# Target volume per atom for Si (diamond): search over the share of Si replaced by Sn

This section finds the share of Si replaced by Sn that gives Si (diamond) a volume per atom of 20.320 Å³. The tolerance is 0.700 Å³. PBE calculations in CP2K 2026.2 are used. The available settings are 0, 12.5, 62.5, 75 and 100 %. No other settings can be run.

First run: 75 %, giving 32.438 Å³. This is too high. One run does not show which way to go, so a second run is made at 100 %. It gives 37.187 Å³.

From a straight line through the last two points, the target lies at about 11 %. The run at 12.5 % gives 22.094 Å³. Drawing a straight line through the last two results gives about 2 %. At 0 %, the nearest setting, the result is 20.386 Å³. This meets the target. At 0 % the value is 20.386 Å³. The search took four runs.